Calculations with WC, run in SIESTA, are made one candidate at a time to find which of 8 films that contain titanium reaches a surface energy of 1.62 J/m², within 0.04 J/m². The table lists the mean nearest-neighbour distance of each candidate, taken from earlier calculations.

| candidate | crystal structure | film | mean nearest-neighbour distance (Å) |
|---|---|---|---|
| TiMoN(110) | I4_1md | 5.9 Å | 1.98 |
| TiPdSi2(010) | P2_1/m | 7.0 Å | 2.43 |
| TiAl2(001) | I4_1/amd | 12.1 Å | 2.72 |
| Ti2O3(0001) | R-3c | 6.9 Å | 1.91 |
| TiO2(100) | rutile | 9.3 Å | 1.85 |
| HfTiO4(100) | I-4m2 | 5.9 Å | 1.89 |
| TiSi(100) | Cmmm | 5.5 Å | 2.64 |
| TiWO4(100) | I-4m2 | 5.8 Å | 1.87 |

For films that contain titanium, earlier results suggest that the mean nearest-neighbour distance and the surface energy tend to rise together. Candidates with a larger mean nearest-neighbour distance are therefore expected to have a higher surface energy.

First in line is HfTiO4(100), with a calculated value of 0.91 J/m².

The value falls short of the target, so the next choice is TiPdSi2(010), whose mean nearest-neighbour distance is larger at 2.43 Å. Its result is 1.63 J/m².

With this result, the search has found its crystal after two runs.